The aim is to identify, among 9 antimony-doped crystals, a crystal with a substitution energy within 0.20 eV of -0.84 eV. The substitution energy is obtained with PET-OMat-S in UPET 0.3.1 for a single candidate at a time.

For each of the candidates, the change in volume per atom is already known from previous calculations and is shown below.

```
candidate	crystal structure	defect	change in volume (%)
Zn4CdSe4S	R3m	Sb-doped, cell of 30 atoms	2.780
HfGe5N8	I-4	Sb-doped, cell of 28 atoms	2.542
Nb	bcc	Sb-doped, cell of 54 atoms	0.320
SiGeSn2	R3m	Sb-doped, cell of 28 atoms	0.445
Si3Ge2SnN8	Pm	Sb-doped, cell of 28 atoms	2.782
TiTaCN	R3m	Sb-doped, cell of 28 atoms	2.380
HfTiO4	Pmn2_1	Sb-doped, cell of 24 atoms	1.690
SiC	P6_3mc	Sb-doped, cell of 32 atoms	2.705
CdSnF6	R-3	Sb-doped, cell of 32 atoms	0.549
```

Within antimony-doped crystals, earlier calculations show that a higher substitution energy mostly accompanies a larger change in volume per atom. Candidates are chosen with this in mind.

The first calculation concerns Sb-doped SiGeSn2, and the result is 0.06 eV.

Being too high, this result points to a crystal with a smaller change in volume per atom. The choice falls on Sb-doped Nb (0.320 %), which yields -0.82 eV.

Since this result is within the tolerance, the crystal in question is the one looked for.